Among crystals that contain cobalt, a crystal with the wanted density

The question for this entry: which of 14 crystals that contain cobalt has a density of 11.43 g/cm³, within 0.30 g/cm³? We calculate the density with PBEsol in VASP 6.6.1, one candidate at a time.

The table below lists the mean atomic mass of each candidate, which is already known.

\begin{tabular}{lr}
\hline
candidate & mean atomic mass (u) \\
\hline
CoNi2PdPt (Pc) & 95.6 \\
CoPtB2 (P2\_1/m) & 68.9 \\
CoCuRh4O8 (F-43m) & 47.3 \\
CoRu (P2/m) & 80.0 \\
FeCo (Pmm2) & 57.4 \\
LaCo3B4O12 (R32) & 27.5 \\
CoPdRuSi6 (P3m1) & 48.3 \\
MnCo3Ni2Pt2 (C2/m) & 92.4 \\
HfCoNiSi2 (I-4m2) & 70.5 \\
Mn3Ga2Co3 (P-4m2) & 60.1 \\
MnFeCo (Cmme) & 56.6 \\
Fe3Co4Pt (P4/mmm) & 74.8 \\
Fe5CoCuPt (P4/mmm) & 74.6 \\
Co3Ni2 (P-3m1) & 58.8 \\
\hline
\end{tabular}

Earlier results tell us that for crystals that contain cobalt, the density is mostly higher when the mean atomic mass is higher. That guides the choice here.

The first candidate is LaCo3B4O12. Its density comes out as 4.99 g/cm³. The result is below the target. We move to a higher mean atomic mass and pick Fe3Co4Pt (74.8 u), which gives 10.85 g/cm³. A linear estimate from the last two results points to a mean atomic mass of about 79.5 u. The closest remaining candidate is CoRu, at 80.0 u. It gives 11.30 g/cm³. That is close enough to 11.43 g/cm³, and this crystal is the one we were after.